The aim was to find the pressure for which the density of AlPt (P2_13) equals 12.815 g/cm³ to within 0.030 g/cm³. To this end, r2SCAN calculations were run with GPAW 26.7.0. Calculations can be performed only at the following settings: 0, 3, 6, 9 and 12 GPa.

The starting point was 0 GPa, for which 12.629 g/cm³ was found. So far the result is too low. It is known that pressure raises the density. Accordingly, 3 GPa is chosen as the next setting, and 12.813 g/cm³ is obtained. This lies within the tolerance, and the search is ended.